# LaCuSeO (P4/nmm): finding the biaxial strain in the (001) plane that gives the wanted band gap

This report tracks a search: we vary the biaxial strain in the (001) plane for LaCuSeO (P4/nmm) until its band gap reaches 1.395 eV within 0.008 eV, calculating with WC in FLEUR. These calculations start from structures that we relax beforehand with PBE. We restrict the search to -2, -1, 0, +1 and +2 %, since the setup allows runs at these settings only.

At +1 %, the first calculation yields 1.353 eV. This is too low, and one run does not show which way to go, so we make a second run at +2 %. It gives 1.313 eV.

Drawing a straight line through the last two results, we expect the target at about 0.0 %. The closest setting we can use is 0 %, which gives 1.393 eV. This is within the tolerance, so the search ends.